Exercise: which of 12 crystals of four elements has an effective hole mass of 0.565 mₑ, within 0.040 mₑ? The effective hole mass is calculated with r2SCAN in VASP, one candidate at a time.

Below, minimum direct gap for each candidate, taken from earlier calculations.

| candidate | structure | minimum direct gap (eV) |
|---|---|---|
| Li3LaAsP | P3m1 | 1.2 |
| Al2GaIn2Sb5 | Cm | 0.8 |
| Y2Sc5AlN8 | C222 | 0.6 |
| RbMg4As2P | P4/mmm | 1.8 |
| Al3SbAsP | Cm | 1.2 |
| Hf2Ti2SeS7 | Cm | 0.3 |
| ScHf2TaO8 | I-4 | 4.5 |
| Au2SiPbS4 | I222 | 1.6 |
| KSiAsO | R3m | 0.9 |
| YScInN3 | Cm | 1.7 |
| AlGa3SbAs3 | Pmm2 | 0.8 |
| Ba2WPbO6 | I4/m | 2.4 |

Earlier results for crystals of four elements show minimum direct gap and effective hole mass mostly rising together: a larger minimum direct gap, a larger effective hole mass. The next candidate is chosen accordingly.

1. We start with Li3LaAsP: 0.400 mₑ.
2. Since the value is too low, Au2SiPbS4 follows, its minimum direct gap being larger at 1.6 eV. It yields 0.603 mₑ.

This is the one looked for. It agrees with 0.565 mₑ within the tolerance.